### Pressure needed to reach a target lattice parameter a in Sc3InN4 (Pm-3m)

At which pressure does the lattice parameter a of Sc3InN4 (Pm-3m) reach 4.544 Å, within 0.006 Å? This is answered here by calculations with r2SCAN in the unnamed code. The runs were limited to 0, 5, 10, 15 and 20 GPa, and any answer has to be chosen from among these settings.

The search starts at 20 GPa, and the value there is 4.421 Å. The value so far is too low. Since pressure usually shortens the lattice parameters, the next setting to try is 15 GPa, which gives 4.448 Å. A straight line through the last two runs reaches the target at about -2.8 GPa. The nearest available setting is 0 GPa, which gives 4.543 Å. This is within the tolerance, so the search ends here.